## A target volume per atom among crystals that contain scandium

We're looking through 12 crystals that contain scandium for a volume per atom of 10.4 Å³, with a tolerance of 0.4 Å³. The volume per atom of each candidate is calculated with LDA in GPAW as we go. For every candidate, we already know the mean atomic mass, listed here:

| candidate | structure | mean atomic mass (u) |
|---|---|---|
| Sc2BrNF2 | P-6m2 | 37 |
| BaCaScTaO6 | F-43m | 50 |
| ScZnGe | P-62m | 61 |
| MgSc2ZnAl2O8 | Imm2 | 26 |
| ScTaGe2O6 | Fm-3m | 47 |
| YScO3 | R-3 | 36 |
| ScIn3 | Cu3Au type | 97 |
| ScGaAsP | R3m | 55 |
| Ba2ScTaO6 | Fm-3m | 60 |
| ScAl2Ni | P4/mmm | 39 |
| ScAuGe | P6_3mc | 105 |
| Sc2AsPO8 | I-4m2 | 27 |

Because earlier results for crystals that contain scandium show a higher mean atomic mass mostly paired with a larger volume per atom, the mean atomic mass guides which candidate to try.

The first candidate is Ba2ScTaO6, and it gives 13.4 Å³. That is too high, so a crystal with a lower mean atomic mass comes next: ScAl2Ni, with a mean atomic mass of 39 u. It gives 14.8 Å³. That didn't go as expected. With ScAl2Ni we landed further from the target, so clearly the mean atomic mass isn't all that matters. We need a lower value, so we choose Sc2AsPO8 with its lower mean atomic mass of 27 u. It gives 10.7 Å³. This is the crystal that meets 10.4 Å³, and we stop.